## Matching a target minimum optical phonon frequency within crystals of space group R3

The aim is to find, among 14 crystals of space group R3, a crystal with a minimum optical phonon frequency of 124 cm⁻¹, to within 2 cm⁻¹. Each candidate is calculated in turn with r2SCAN in the unnamed code.

I start from the volumes per atom of the candidates, which earlier calculations provide:

| candidate | volume per atom (Å³) |
|---|---|
| ScGa5N6 | 11.8 |
| Mg2SiGeO6 | 9.2 |
| NaZr2BiO6 | 13.7 |
| Co3IrSi4 | 11.3 |
| AlGa2InO6 | 10.1 |
| LuAl2GaO6 | 9.9 |
| Y2Sc3GaN6 | 14.3 |
| GdGa3O6 | 10.7 |
| Sc2GaInO6 | 11.4 |
| YIn3O6 | 13.2 |
| Al4NiPt3 | 14.0 |
| Sr2CaGa3Si3H3 | 18.2 |
| La4Y2O9 | 15.5 |
| Si11Ge | 20.3 |

I rely on a trend from earlier results for crystals of space group R3: those whose volume per atom is larger mostly have a minimum optical phonon frequency that is lower. The first candidate is Co3IrSi4, and its minimum optical phonon frequency comes out as 147 cm⁻¹. That is too high, so I turn to a crystal with a larger volume per atom: YIn3O6, at 13.2 Å³. It gives 134 cm⁻¹. From a straight line through the two latest results, the target lies near a volume per atom of 14.7 Å³. Y2Sc3GaN6, with 14.3 Å³, is closest and gives 125 cm⁻¹. It matches the target of 124 cm⁻¹, and I stop after three runs.